At which strain along [001] under uniaxial stress does the minimum direct gap of MgO (rock salt) come to 4.548 eV, to within 0.009 eV? This is answered here by LDA calculations using Elk. The geometries used here had been relaxed with PBEsol. Only the settings -1, 0, +1 and +2 % can be used for runs.

The initial run is carried out at 0 % and gives 4.617 eV. Too high a value is obtained, and with one run alone the direction cannot be judged. A second run at -1 % gives 4.658 eV. The last two runs, joined by a straight line, put the target at roughly +1.7 %. The run is made at +2 %, the nearest available setting, and gives 4.474 eV. On a straight line through the last two results the target lies near +0.8 %. This is approximated by +1 %, which gives 4.546 eV. The tolerance is met, and no further runs are needed. In all, four runs were made.

In the table below, each run is given in the order in which it was performed.

| strain (%) | minimum direct gap (eV) |
|---|---|
| 0 | 4.617 |
| -1 | 4.658 |
| 2 | 4.474 |
| 1 | 4.546 |